This search covers 12 crystals that contain nitrogen. The aim is a transverse speed of sound of 4.53 km/s, within 0.07 km/s, calculated with PBE in VASP, one crystal after another.

The table lists the volume per atom of every candidate, taken from earlier calculations.

| candidate | structure | volume per atom (Å³) |
|---|---|---|
| ScGaInN3 | P2_1/m | 11.47 |
| Zr2N2O | I4/mmm | 17.98 |
| ZnSiN2 | R-3m | 8.81 |
| TaNbN | P3m1 | 13.68 |
| Sc3GaN4 | P4/mmm | 11.18 |
| Sc2AlInN4 | C2/m | 11.18 |
| Sc2InN3 | P-3m1 | 12.03 |
| CaMg2N2 | P-3m1 | 13.39 |
| ScAl2InN4 | R-3m | 10.36 |
| Sc3InN | Pm-3m | 17.91 |
| Sc3AlGa2N6 | C2/m | 10.44 |
| Sc2AlInN4 | Cmmm | 11.18 |

Among crystals that contain nitrogen, a larger volume per atom mostly goes with a lower transverse speed of sound, according to earlier results. The search uses this to pick candidates. We start with Sc3GaN4 and get 5.38 km/s. We need a lower value and turn to TaNbN, with a larger volume per atom of 13.68 Å³. It returns 3.21 km/s. The linear estimate from the last two results points to a volume per atom near 12.16 Å³. The closest remaining candidate is Sc2InN3, at 12.03 Å³. Result: 4.49 km/s. That settles it. This crystal is the one sought, found after three runs.